# Finding the strain along [11-20] under uniaxial stress at which SiGe (wurtzite) reaches a set maximum zone-centre phonon frequency without LO shift

Using Tersoff in LAMMPS 22 Jul 2025, runs at several settings of strain along [11-20] under uniaxial stress are made until the maximum zone-centre phonon frequency without LO shift of SiGe (wurtzite) lies within 0.6 cm⁻¹ of 443.3 cm⁻¹. Runs can be done only at -1.2, 0, +1.2 and +2.4 %.

To begin, +1.2 % is tried, giving 445.1 cm⁻¹. The result lies above the target. To find the direction, a second run is made at −1.2 %: 454.9 cm⁻¹. The last step went the wrong way, so the next run is at +2.4 %, on the other side. It gives 443.1 cm⁻¹. This is within the tolerance, so the search ends here. For exactly 443.3 cm⁻¹, interpolation between the runs suggests about +2.28 %.